Finding a given band gap among crystals that contain sulfur

Candidates: 14 crystals that contain sulfur. Target band gap 2.599 eV ± 0.040 eV. One calculation per candidate, PBE0@PBE, GPAW 26.7.0. Crystal structures were relaxed with PBE+D3(BJ) before these calculations. Table of candidates with mean atomic mass, known in advance:

```
candidate          mean atomic mass (u)
Al4Se3S (P3m1)                    47.11
Hf3Se2S4 (C2/m)                   91.29
WMoS4 (C2/m)                      68.01
SnS2 (CdI2 type)                  60.94
ZrHf2S6 (C2/m)                    71.17
WSeS (C2/m)                       98.29
Hf2Se3S (Cm)                     104.33
Sb4Te4SeS (Cm)                   110.85
MoSeS (P6_3mc)                    68.99
HfS3 (P2_1/m)                     68.67
In2SeS (P3m1)                     85.17
Sb2SeSI2 (Pmn2_1)                101.39
WMoSeS3 (Cm)                      75.82
Sn2SeS3 (Cm)                      68.76
```

The choice of candidates relies on earlier results for crystals that contain sulfur, in which a higher mean atomic mass has mostly come with a smaller band gap.

First candidate: MoSeS. Band gap: 1.791 eV.

To bring the result up, Al4Se3S is calculated next, with a lower mean atomic mass of 47.11 u. It gives 2.607 eV.

Accepted as the crystal looked for. Total: two runs.